# Finding a crystal with a chosen surface energy among films that contain indium

This section searches 14 films that contain indium for one with a surface energy of 0.80 J/m². A deviation of 0.03 J/m² is allowed. Each candidate is calculated separately with MACE-MPA-0+D3(BJ) in MACE.

Earlier calculations give the mean nearest-neighbour distance for every candidate. We collect them in the following table.

| candidate | crystal structure | film | mean nearest-neighbour distance (Å) |
|---|---|---|---|
| Ga2InAs2P(100) | Imm2 | 6.1 Å | 2.435 |
| Sc2GaInO6(10-10) | P-3m1 | 5.8 Å | 2.011 |
| ScInO3(100) | C2/m | 17.2 Å | 2.067 |
| In2O3(100) | Pbcn | 8.0 Å | 2.108 |
| In2Si2O7(110) | C2/m | 5.2 Å | 1.730 |
| In5As3P2(11-20) | R3m | 8.5 Å | 2.580 |
| GaIn2As3(100) | I-4m2 | 6.3 Å | 2.551 |
| Al4InSb4P(100) | I-4 | 9.6 Å | 2.566 |
| In5SbAs2P2(100) | I-4m2 | 8.6 Å | 2.595 |
| AlIn2Cu3O6(100) | C2/m | 10.1 Å | 1.903 |
| InN(11-20) | wurtzite | 7.2 Å | 2.128 |
| Al2GaIn2As5(010) | Cm | 6.2 Å | 2.473 |
| GaIn2AsP2(010) | Imm2 | 6.1 Å | 2.455 |
| In5Sb2AsP2(11-20) | R3m | 6.5 Å | 2.618 |

Among films that contain indium, a larger mean nearest-neighbour distance mostly goes with a lower surface energy. This is known from earlier results. It helps us choose the next candidate.

The search begins with In2Si2O7(110). Its surface energy is 1.10 J/m².

This result is too high. So the next candidate should have a larger mean nearest-neighbour distance. I chose Sc2GaInO6(10-10), with a mean nearest-neighbour distance of 2.011 Å. It gives 1.18 J/m².

The result for Sc2GaInO6(10-10) is further from the target than before. The rule of thumb predicted the opposite. So the mean nearest-neighbour distance does not explain everything. The search continues from here. Since the value is too high, the search moves to a larger mean nearest-neighbour distance. The next candidate is Ga2InAs2P(100), with 2.435 Å. It gives 0.80 J/m².

This crystal meets the target. No further candidates need to be checked.